The task: among 8 crystals that contain titanium, find one whose degree of spin polarisation near the Fermi level is 53 %, within 3 %. We run PBE in SIESTA 5.4.2 for one crystal at a time. The crystal structures were relaxed beforehand with a different method, LDA.

The mean atomic mass is already known for every candidate. Here it is:

```
candidate,mean atomic mass (u)
HfTiFe2O6 (R3),43
Sr2TiMnSe6 (Fm-3m),75
ScTiO3 (R3c),28
TiAlO3 (R3c),25
TiTaO4 (P-4m2),49
TiGaO3 (R3c),33
Sr2TiMnS6 (Fm-3m),47
TiNbO4 (P-4m2),34
```

Earlier results for crystals that contain titanium link the two properties the opposite way: a higher mean atomic mass mostly comes with a lower degree of spin polarisation near the Fermi level. This holds for crystals that contain titanium, and we use it to guide the choice.

We start with TiAlO3. The result is 100 %. That is too high. So next we pick a crystal with a higher mean atomic mass: Sr2TiMnS6, at 47 u. It gives 12 %. From the last two results, a straight line points to a mean atomic mass of roughly 37 u. We take TiNbO4, with 34 u, as the closest. It gives 84 %. The linear estimate from the last two results is a mean atomic mass of about 40 u. HfTiFe2O6, at 43 u, is the nearest one left. Its result is 51 %. This is the crystal we were looking for.